This section seeks the share of Ni replaced by Pt for which Ni (fcc) attains a density of 18.7 g/cm³, allowing a deviation of 0.6 g/cm³. The density is calculated with PBE using VASP. Runs were possible at 0, 25, 50, 75 and 100 % only, and the discussion below is confined to these settings.

A first run is made at 25 %, yielding 12.6 g/cm³. As the value falls short of the target and the direction of change is not yet known, a second run is carried out at 50 %. It gives 15.7 g/cm³.

The straight line defined by the last two results crosses the target at roughly 74 %. The run at 75 %, the nearest setting, gives 18.4 g/cm³. This is sufficiently close to the target value of 18.7 g/cm³, and the search ends here.